### Finding the biaxial strain in the (001) plane that gives HfNb3O8 (Immm) a target volume per atom

This page tracks a search for the biaxial strain in the (001) plane that brings the volume per atom of HfNb3O8 (Immm) to 12.007 Å³ within 0.020 Å³, with each run done in MACE 0.3.16 at the MACE-MPA-0 level. Only the settings -2.4, -1.6, -0.8 and 0 % are available for runs, so the search is limited to these.

At −1.6 %, the first calculation yields 12.144 Å³.

Our current value is too high. Physics points the way here: stretching a crystal usually gives it more volume. Following that, we moved to −2.4 % and obtained 12.006 Å³.

This meets the tolerance, and the search is finished.